Question: at what biaxial strain in the (001) plane does the volume per atom of ZnBe3O4 (I-42m) reach 8.226 Å³, within 0.008 Å³? I answered this with PBE calculations in SIESTA. There are no runs outside 0, +0.5, +1 and +1.5 %, so intermediate settings cannot be checked.

The initial calculation at 0 % gives 8.166 Å³.

The last value is too low, and stretching a crystal usually gives it more volume. The next setting is therefore +0.5 %, with a result of 8.210 Å³.

Not far enough yet, so further along at +1 %. Result: 8.249 Å³.

The search ends without a setting inside the tolerance. 8.226 Å³ lies between the results of the neighbouring settings +0.5 % and +1 %. Of the two, +0.5 % is closer, with 8.210 Å³. Drawing a straight line between both results gives about +0.71 % at the target.

All runs described above, in the order they were made:

| strain (%) | volume per atom (Å³) |
|---|---|
| 0 | 8.166 |
| 0.5 | 8.210 |
| 1 | 8.249 |